Using Quantum ESPRESSO with PBEsol, a series of runs is made to locate the pressure at which the lattice parameter a of GaAs (NiAs type) matches 3.5416 Å to within 0.0080 Å. It should be borne in mind that the workflow permits runs at 0, 4, 8 and 12 GPa alone.

At 0 GPa, the starting point, the result is 3.7067 Å.
The value so far is too high. Since pressure usually shortens the lattice parameters, the next setting lies on the side this indicates, and 4 GPa gives 3.6432 Å.
The last two points, joined by a straight line, meet the target at around 10.4 GPa. Taking the nearest available setting, 12 GPa, the result is 3.5451 Å.
This is within tolerance of the target, so the search ends here.